**Films with (010) faces screened for a target ionisation energy**

The question is this. Which of 9 films with (010) faces has an ionisation energy of 5.73 eV, within 0.07 eV? The ionisation energy is calculated for one candidate at a time, with LAK in VASP 6.6.1. The crystal structures had been relaxed beforehand with PBE. Earlier calculations give the band gap for every candidate. The following table lists them.

```
candidate          crystal structure                     film  band gap (eV)
CaMgF4(010)                     Cmmm                    7.1 Å           6.46
AlGaInP3(010)                     Cm                    4.0 Å           2.48
Ge2Sn2Te3Se(010)                  Cm                   10.8 Å           0.76
Lu2YSc3In3N9(010)                  –   7 Å, Lu at the surface           1.69
CuAgS(010)                      Cmcm                   10.3 Å           0.75
CaMgC4(010)                       Cm                    7.4 Å           3.34
AlBN2(010)                        Cm                    8.2 Å           2.38
ZrHfO4(010)                   P2_1/m                    7.2 Å           4.15
Al2InSbP2(010)                     –  12 Å, Sb at the surface           0.72
```

We draw on earlier results for films with (010) faces. In these, a larger band gap usually comes with a higher ionisation energy. The search is guided accordingly. We begin with Lu2YSc3In3N9(010). The result is 4.27 eV. Too low. We move to a larger band gap and select CaMgC4(010), with 3.34 eV. There the value is 6.32 eV. A straight line through the last two results puts the target at a band gap of about 2.87 eV. Of the remaining candidates, AlGaInP3(010) comes nearest, at 2.48 eV. It gives 6.02 eV. Too high. We move to a smaller band gap and select AlBN2(010), with 2.38 eV. There the value is 4.96 eV. This search closes without a result after four runs. Its guiding rule and the values found so far point to a band gap above 2.38 eV and below 2.48 eV. No candidate left untried lies in that window. The best approach was 6.02 eV, for AlGaInP3(010).